# Finding a crystal with a target formation energy among crystals that contain gallium

To find a formation energy of -3.031 eV/atom, within 0.070 eV/atom, among 11 crystals that contain gallium, I ran PBEsol calculations in VASP for one candidate after another.

The candidates and their known mean atomic masses are as follows.

\begin{tabular}{lrr}
\hline
candidate & structure & mean atomic mass (u) \\
\hline
GaIn7Sb7As & Cm & 112.54 \\
Ga2In3As3P2 & R3m & 77.06 \\
AlGaIn2Sb2As2 & Pc & 89.96 \\
Ga4AsN3 & Cm & 49.48 \\
Sc2AlGaO6 & R3 & 28.26 \\
GaN & P4\_2/mnm & 41.87 \\
Sc4GaInN6 & C2/m & 37.37 \\
AlGa & Cm & 48.35 \\
Al2Ga3N5 & R3m & 33.32 \\
Ga2PbO4 & Cc & 58.66 \\
Mn4AlGaB4 & Cmmm & 35.97 \\
\hline
\end{tabular}

For crystals that contain gallium, previous results indicate that the mean atomic mass and the formation energy tend to rise together: where the mean atomic mass is higher, the formation energy is mostly higher as well. This informs the order of candidates.

1. Starting with AlGa, the result is 0.020 eV/atom.
2. That is too high, so the next candidate should have a lower mean atomic mass: Sc2AlGaO6, at 28.26 u. It gave -3.056 eV/atom.

This crystal is therefore the one that was sought.